To find which of 10 crystals of space group R3 reaches a band gap of 3.36 eV to within 0.10 eV, candidates were calculated in turn using PBEsol as implemented in VASP. The table below lists the candidates together with their formation energy, taken from earlier calculations.

| candidate | formation energy (eV/atom) |
|---|---|
| AlIn5N6 | −0.25 |
| Fe3RuSn4 | 0.08 |
| Y2GaN3 | −1.20 |
| Mg6TeSeS4 | −1.26 |
| NiRu3Si4 | −0.66 |
| TaNb5P6 | −0.18 |
| Zr3GaMo3Sn | −0.17 |
| Sc3Al3WO12 | −3.07 |
| Y2AlGa3In2O12 | −2.37 |
| Si14GeSn | 0.14 |

The choice was guided by earlier results for crystals of space group R3, in which a higher formation energy usually accompanied a smaller band gap.

The initial candidate, Zr3GaMo3Sn, has a calculated band gap of 0.00 eV. Since the value falls short of the target, the next candidate is Sc3Al3WO12, whose formation energy is lower at −3.07 eV/atom. Its result is 3.37 eV. This crystal is therefore the one that was sought, and the search ended there.